The task is to find a shear modulus of 38.5 GPa, within 4.0 GPa, among 10 crystals that contain aluminium. Candidates are calculated one at a time using r2SCAN in VASP.

Earlier calculations give the volume per atom of each candidate:

```json
[
  {"candidate": "Al6Sb5As", "structure": "P-62m", "volume per atom (Å³)": 22.51},
  {"candidate": "Al3GaRu2", "structure": "C2", "volume per atom (Å³)": 13.76},
  {"candidate": "GaAl3As4", "structure": "P-43m", "volume per atom (Å³)": 22.84},
  {"candidate": "NbAl5Ni2", "structure": "I4/mmm", "volume per atom (Å³)": 13.76},
  {"candidate": "ScAl2", "structure": "cubic Laves", "volume per atom (Å³)": 17.97},
  {"candidate": "Al2O3", "structure": "C2/m", "volume per atom (Å³)": 9.35},
  {"candidate": "CsAlS2", "structure": "C2/c", "volume per atom (Å³)": 31.25},
  {"candidate": "HfAl", "structure": "P4/mmm", "volume per atom (Å³)": 18.54},
  {"candidate": "AlGaPN", "structure": "Pmn2_1", "volume per atom (Å³)": 15.25},
  {"candidate": "Al2InAs3", "structure": "P3m1", "volume per atom (Å³)": 24.63}
]
```

For crystals that contain aluminium, earlier results link a larger volume per atom to a lower shear modulus in most cases. Candidates are picked with this in mind. We begin with HfAl, which gives 70.3 GPa. To bring the value down, the next candidate has a larger volume per atom. This is GaAl3As4 at 22.84 Å³, giving 45.5 GPa. From the last two results, a linear estimate points to a volume per atom of roughly 24.05 Å³. Among those left, Al2InAs3 is closest with 24.63 Å³. It returns 38.6 GPa. That meets the target of 38.5 GPa within the tolerance. The search ends here, after three runs.